**A crystal with a chosen effective electron mass among crystals of space group P4mm**

We look for a crystal among 9 crystals of space group P4mm with an effective electron mass of 0.57 mₑ. A result within 0.02 mₑ counts. Each candidate is calculated on its own with PBEsol in SIESTA 5.4.2. The table below lists the minimum direct gap of each candidate. These values come from earlier calculations.

| candidate | minimum direct gap (eV) |
|---|---|
| PbZrO3 | 2.505 |
| Sr2ZrHfO6 | 3.671 |
| Ba2SrTi3O9 | 2.200 |
| Na2Mg2CS | 0.820 |
| K2Ca2SbAs | 1.541 |
| K2Cu2TeSe | 0.564 |
| ScAl2InN4 | 0.713 |
| Na2Cu2TeSe | 0.317 |
| ZrSnPb2O6 | 2.529 |

Earlier results for crystals of space group P4mm show a trend. Those with a larger minimum direct gap mostly have a larger effective electron mass. I used this to choose the next candidate. For ZrSnPb2O6, the first candidate, we get 0.39 mₑ. The result is below the target. The next candidate should have a larger minimum direct gap. We choose Sr2ZrHfO6, at 3.671 eV. It gives 0.55 mₑ. That matches the target of 0.57 mₑ within the tolerance. The search ends with this crystal.